Picking one of the crystals that contain germanium by its transverse speed of sound

Which of 10 crystals that contain germanium has a transverse speed of sound of 1.96 km/s, within 0.07 km/s? We calculate the transverse speed of sound with PET-OMat-S in UPET 0.3.1, one candidate at a time. From earlier calculations, we already know the volume per atom of each candidate. The table below lists these values.

| candidate | structure | volume per atom (Å³) |
|---|---|---|
| HfNiGe | P6_3mc | 15.7 |
| CuAgHgGeSe4 | Ama2 | 26.0 |
| Si3GeSn2N8 | Pm | 12.8 |
| ZrPdGe2 | Pmc2_1 | 18.1 |
| SiGeSn3 | Pm | 30.5 |
| GeSn3C2 | P6_3mc | 20.3 |
| SrLaPd4Ge4 | P4/mmm | 20.1 |
| Hf3TaSiGe | Ama2 | 18.4 |
| Li4SiGeSe6 | Cm | 24.0 |
| Si4GeC5 | P3m1 | 10.8 |

We can use what earlier results tell us about crystals that contain germanium. In these, the ones with a larger volume per atom mostly have a lower transverse speed of sound, and this steers the search. We begin with HfNiGe, which gives 2.78 km/s. We are too high, which points to a crystal with a larger volume per atom. With 18.1 Å³, ZrPdGe2 fits, and it gives 2.21 km/s. A linear estimate from the last two results suggests a volume per atom of roughly 19.2 Å³. Hf3TaSiGe, with 18.4 Å³, is the nearest candidate left, and its result is 2.83 km/s. Here the rule of thumb did not hold, since Hf3TaSiGe moved the result away from the target. The volume per atom is only part of the picture, and the search continues. We are too high, which points to a crystal with a larger volume per atom. With 20.3 Å³, GeSn3C2 fits, and it gives 2.39 km/s. A straight line through the last two results puts the target at a volume per atom of about 22.2 Å³. Of the candidates left, Li4SiGeSe6 comes nearest (24.0 Å³), and it gives 1.99 km/s. With that, this crystal meets the target of 1.96 km/s, and no further candidates need checking.